This section locates, by PBEsol calculations in GPAW, the pressure for which the volume per atom of Ga4Sb3As (Cm) equals 26.865 Å³ within 0.040 Å³. Calculations are available only at 0, 0.5, 1, 1.5 and 2 GPa.

The first run, at 1.5 GPa, gives 26.460 Å³. The value so far is too low. Since pressure lowers the volume per atom, the next run used 0.5 GPa, which gave 26.892 Å³. With this, the search for 26.865 Å³ is complete after two runs. Between the runs, interpolation gives about 0.563 GPa for a value of exactly 26.865 Å³.